The density of BaAlBO3F2 (P-62c) depends on the strain along [0001] under uniaxial stress. We look for the strain along [0001] under uniaxial stress that gives 4.637 g/cm³, within 0.004 g/cm³. For this we run PET-OMAD-S+D3(BJ) calculations in UPET 0.3.1. The calculations can be done only at -1.5, -0.75, 0, +0.75 and +1.5 %.

At 0 %, the first run gives 4.649 g/cm³. The last result was too high. The next step follows from the fact that stretching a crystal usually lowers its density. We therefore try +0.75 %. The run gives 4.627 g/cm³. Here the target of 4.637 g/cm³ lies between two neighbouring settings, 0 % and +0.75 %. Neither of their results is within the tolerance. Of the two, +0.75 % comes closest, at 4.627 g/cm³. Interpolating linearly, the target would be met at about +0.41 %.